At which pressure does the band gap of H2SeC4N (P2_1/c) reach 3.58 eV, within 0.01 eV? We answer this with calculations using MN12-SX in VASP 6.6.1. The crystal structures were relaxed beforehand with a different method, HSE06+D3. The available settings are 0, 0.5, 1 and 1.5 GPa. Values between them cannot be run.

The first run, at 0 GPa, gives 3.72 eV. The result of the first run, made at the edge of the range of settings, was above the target. This leaves settings on one side only. Of these, 0.5 GPa is run next, with the result 3.67 eV.

A straight line through the last two runs reaches the target at about 1.40 GPa. The nearest available setting is 1.5 GPa, and it gives 3.58 eV. No further runs are needed, because this value is within the tolerance. In total, the search took three runs.

The following table summarizes every run above, listed in the sequence in which it was done.

```json
[
  {"pressure (GPa)": 0, "band gap (eV)": 3.72},
  {"pressure (GPa)": 0.5, "band gap (eV)": 3.67},
  {"pressure (GPa)": 1.5, "band gap (eV)": 3.58}
]
```